The aim is to find which of 8 crystals that contain germanium has a density of 5.9 g/cm³, within 0.1 g/cm³, calculating one candidate at a time with vdW-DF-C09 in SIESTA 5.4.2.

Below, each candidate is listed with its known mean atomic mass.

| candidate | structure | mean atomic mass (u) |
|---|---|---|
| GeSnS2 | Cc | 64 |
| Si2Ge2SnC | P3m1 | 55 |
| Si2Ge3SnN8 | Pm | 36 |
| GeBi2Te4 | R-3m | 143 |
| HgGe4S5 | I4/mmm | 65 |
| GeSb2Se4 | R-3m | 90 |
| Ge5Se6S4 | P-3m1 | 64 |
| TiGe2O6 | C2/c | 32 |

For crystals that contain germanium, earlier results indicate that density is mostly higher where mean atomic mass is higher. The search uses this to pick candidates. A first calculation on Si2Ge3SnN8 yields 4.8 g/cm³. Too low. Next is HgGe4S5, whose mean atomic mass of 65 u is higher, with a result of 5.4 g/cm³. Joining the last two results by a straight line gives a mean atomic mass of about 89 u. GeSb2Se4, with 90 u, is nearest among those left and yields 6.1 g/cm³. After three runs, the search has not found the wanted crystal. The results so far, together with the rule that guided the search, place its mean atomic mass between 65 u and 90 u, yet none of the untried candidates falls in that range. The closest result came from GeSb2Se4, with 6.1 g/cm³.